The aim is to find the pressure at which KCl (rock salt) attains a volume per atom of 25.011 Å³ (tolerance 0.400 Å³). Calculations with MACE-MPA-0 in MACE 0.3.16 are used to answer this. Results can be obtained at 0, 2, 4 and 8 GPa. Intermediate or additional settings are not available.

Starting at 0 GPa, the value obtained is 32.710 Å³. At this stage the result is too high. It is known that pressure lowers the volume per atom. The search therefore moves to 4 GPa, where the value is 27.440 Å³.

The direction was correct, though the step was too small. At 8 GPa, further on, the value is 24.909 Å³. With this result inside the tolerance, the search stops. An interpolation between the runs places the exact value of 25.011 Å³ at approximately 7.84 GPa.